### MgZnO2 (P4/mmm): adjusting strain along [100] under uniaxial stress to reach a chosen mean nearest-neighbour distance

This search fixes the strain along [100] under uniaxial stress for which MgZnO2 (P4/mmm) reaches a mean nearest-neighbour distance of 2.1240 Å, give or take 0.0020 Å. Calculations: PET-OMat-S, UPET. The only settings we can calculate are -4.5, -3, -1.5 and 0 %.

The run at 0 % gives 2.1449 Å. So far the value is too high, and stretching a crystal usually moves its atoms apart. This points to −3 % as the next setting. It gives 2.1230 Å. Target reached: −3 % gives 2.1230 Å. Total: two runs. Between the runs, interpolation places exactly 2.1240 Å at roughly −2.86 %.